Goal of this search: an in-plane stress of -4.464 GPa for NbFeSe4 (P-6m2), with a tolerance of 0.400 GPa. The setting varied is biaxial strain in the (0001) plane. Calculations use rev-vdW-DF2 in VASP. For this search, the available settings are -2.4, -1.2, +1.2 and +2.4 %. Values in between cannot be calculated.

The search begins at +2.4 %, with a result of 3.726 GPa. Here the result is too high. It is known that more stretching needs more tensile stress. Following this, we try -1.2 %. It yields -2.107 GPa. By a straight line through the last two points, the target lies at about -2.7 %. The run at -2.4 %, the nearest setting, gives -4.277 GPa. This is within the tolerance. The search ends.